Calculations with PBE in CP2K serve to find the pressure at which the mean nearest-neighbour distance of V2O5 (I4/mmm) equals 1.771 Å within 0.002 Å. Calculations are available only at 0, 2.5, 5 and 10 GPa.

The search starts at 0 GPa, which gives 1.791 Å. The value so far is too high. Since pressure usually brings the atoms closer together, the next setting is 2.5 GPa, which gives 1.781 Å. A linear estimate from the last two runs puts the target near 5.0 GPa. The closest setting available is 5 GPa, which gives 1.771 Å. The search thus ends after three runs, the target of 1.771 Å being met within the tolerance.

The runs described above are listed below in the order in which they were made.

| pressure (GPa) | mean nearest-neighbour distance (Å) |
|---|---|
| 0 | 1.791 |
| 2.5 | 1.781 |
| 5 | 1.771 |